# Choice of the pressure for a given change in volume per atom of Y3Si6N11 (P4bm)

This section finds the pressure that gives Y3Si6N11 (P4bm) a change in volume per atom of -4.5 %. The tolerance is 0.4 %. r2SCAN calculations in VASP are used. The available settings are 3, 6, 9 and 12 GPa. No other settings can be run.

At 9 GPa, the first run gives -5.5 %. Too low. A second run at 6 GPa is needed to see the trend. It gives -3.7 %. The target of -4.5 % lies between the results for 6 GPa and 9 GPa, which are neighbouring settings. Neither result is within the tolerance. The closest is 6 GPa, with -3.7 %. A straight line between the two results reaches the target at about 7.3 GPa.